**Finding the pressure at which LiMnO2 (Pmmn) has the required volume per atom**

Calculations with CHGNet 0.3.0 in the chgnet package serve to determine the pressure at which LiMnO2 (Pmmn) reaches a volume per atom of 9.71 Å³, within 0.04 Å³. The accessible settings are limited to 0, 2, 4 and 6 GPa, and no intermediate values can be run.

The first run, at 6 GPa, gives 9.01 Å³. Because pressure lowers the volume per atom, a value that is too low indicates which side to search next. The choice is 4 GPa, giving 9.18 Å³. A run further on, at 2 GPa, follows because the last step went the right way but stopped short. It gives 9.45 Å³. Using a straight line through the last two runs, the estimate is about 0.1 GPa. The nearest setting, 0 GPa, yields 9.71 Å³. This meets the target of 9.71 Å³ within the tolerance, and no further runs are needed after four runs.